At which pressure does the lattice parameter b of AgIrW2 (Pmm2) reach 4.509 Å, within 0.003 Å? We answer this with PBE calculations in GPAW 26.7.0. Only the settings 0, 3, 6 and 12 GPa are available, so the search is limited to these values.

First setting: 0 GPa. Result: 4.531 Å. The value so far is too high. Since pressure usually shortens the lattice parameters, we move to 3 GPa, which gives 4.516 Å. Right direction, but still short. Going on to 12 GPa gives 4.475 Å. Since the runs at 3 GPa and 12 GPa bracket the target, the next setting is 6 GPa, in between. It gives 4.501 Å. The target of 4.509 Å lies between the results for 3 GPa and 6 GPa, which are neighbouring settings, but neither result is within the tolerance. The closest is 3 GPa, with 4.516 Å. A straight line between the two results reaches the target at about 4.4 GPa.